## Finding the strain along [001] under uniaxial stress that gives SnS (Cmcm) a chosen minimum direct gap

At which strain along [001] under uniaxial stress does the minimum direct gap of SnS (Cmcm) reach 1.016 eV within 0.020 eV? Determined by calculations with mBJ in VASP. Prior structure relaxation: rev-vdW-DF2. Of all settings, only -2.4, -1.2, 0, +1.2 and +2.4 % can be used for runs.

First run at 0 % gives 1.076 eV. The value is too high, and the direction is not yet known. A second run at -1.2 % gives 1.052 eV.

A straight line through the last two results points to about -3.0 %. The nearest setting, -2.4 %, gives 0.959 eV. The available settings cannot reach 1.016 eV within tolerance. It falls between the results for the neighbours -2.4 % and -1.2 %, of which -1.2 % is nearer at 1.052 eV. Linear interpolation suggests a setting of about -1.7 %.